Task: among 9 tellurium-doped crystals that contain phosphorus, find one whose substitution energy is 2.046 eV, within 0.100 eV. Candidates are computed one after another. We use PET-OMAD-S in UPET.

The table gives the distance to the site's neighbours for each candidate. These values come from earlier calculations.

| candidate | crystal structure | defect | mean distance to neighbours (Å) |
|---|---|---|---|
| Ga2AsP | R3m | Te-doped, cell of 28 atoms | 2.648 |
| Sc2PBr3 | P4/mmm | Te-doped, cell of 24 atoms | 2.898 |
| In4As3P | Pmm2 | Te-doped, cell of 32 atoms | 2.865 |
| B4PN3 | Pmm2 | Te-doped, cell of 32 atoms | 2.078 |
| Nb2AsP | Imm2 | Te-doped, cell of 36 atoms | 2.685 |
| Pd3P | Pnma | Te-doped, cell of 32 atoms | 2.611 |
| AlInAsP | Pmm2 | Te-doped, cell of 32 atoms | 2.777 |
| AlInSbP | R3m | Te-doped, cell of 28 atoms | 2.779 |
| Mg2Si2AsP3 | C2 | Te-doped, cell of 64 atoms | 2.705 |

We limit the rule to tellurium-doped crystals that contain phosphorus. For these, earlier results show that a larger distance to the site's neighbours mostly means a lower substitution energy. The next candidate is chosen accordingly.

1. The first calculation is for Te-doped Mg2Si2AsP3. It yields 0.233 eV.
2. This is too low. So a crystal with a smaller distance to the site's neighbours comes next. That is Te-doped Pd3P, with a distance to the site's neighbours of 2.611 Å. It gives 1.990 eV.

This crystal is the one we were looking for. The search ends.